Matching a required mean nearest-neighbour distance among crystals of space group Pmmm

Among 14 crystals of space group Pmmm, one with a mean nearest-neighbour distance of 2.6269 Å to within 0.0300 Å is sought. Each candidate in turn is calculated with PET-OMAD-S in UPET.

The search can draw on the mean atomic mass of each candidate, already known and given in the table below.

| candidate | mean atomic mass (u) |
|---|---|
| Al5Cu | 33.08 |
| Ti3NbGe4 | 65.88 |
| CaZn2BiSb | 100.32 |
| Zr2HfTaSi4 | 81.78 |
| HfTi2VSi4 | 54.69 |
| Hf2TiNbSi4 | 76.26 |
| Li3Cu3AsN | 37.55 |
| ZrHfSi2 | 81.47 |
| Ti3NbSi4 | 43.61 |
| Ti3NbC4 | 35.57 |
| YVB4 | 30.51 |
| ScZrGa2 | 68.91 |
| Co3NiSi8 | 38.35 |
| HfSi2GeO8 | 36.27 |

The choice of candidates rests on earlier results for crystals of space group Pmmm: in these, a higher mean atomic mass usually comes with a larger mean nearest-neighbour distance.

Ti3NbSi4 is taken first, with a result of 2.5856 Å. Since the value is too low, HfTi2VSi4 is chosen next for its higher mean atomic mass of 54.69 u. It yields 2.5537 Å. Against the rule of thumb, HfTi2VSi4 moved the value away from the target. The mean atomic mass alone does not decide the result, and the search continues. To raise the value, a crystal with a higher mean atomic mass is needed. Ti3NbGe4, with 65.88 u, gives 2.5998 Å. With 2.5998 Å, Ti3NbGe4 meets the target of 2.6269 Å. The search took three runs.